# A crystal with a chosen mean nearest-neighbour distance among crystals that contain indium

This entry searches 11 crystals that contain indium for a mean nearest-neighbour distance of 2.1132 Å within 0.0300 Å, calculating one candidate at a time by PBEsol in VASP 6.6.1.

The table below gives the known mean atomic mass of all candidates.

| candidate | structure | mean atomic mass (u) |
|---|---|---|
| InTe | zinc blende | 121.21 |
| AlInFe2Co4 | R-3m | 61.15 |
| Sc2Al3In3O12 | R3 | 35.37 |
| AlIn3PN3 | Pm | 55.55 |
| AlIn3N4 | P6_3mc | 53.43 |
| Sc2Al2In3N7 | R3m | 41.88 |
| AlIn3Sb4 | P-4m2 | 107.31 |
| Al2Ga2InAs5 | I-4m2 | 68.28 |
| InBAsN | Pmm2 | 53.64 |
| Ga5InSb3P3 | Cm | 76.80 |
| Sc4Ga3InN8 | P2/m | 38.49 |

In earlier results for crystals that contain indium, crystals with a higher mean atomic mass mostly had a larger mean nearest-neighbour distance. I rely on this when picking the next candidate.

Beginning with AlInFe2Co4, I get 2.4087 Å. To bring the value down I take Sc4Ga3InN8, whose mean atomic mass of 38.49 u is lower. It yields 2.1199 Å. The search is complete after two runs, since this is the crystal sought.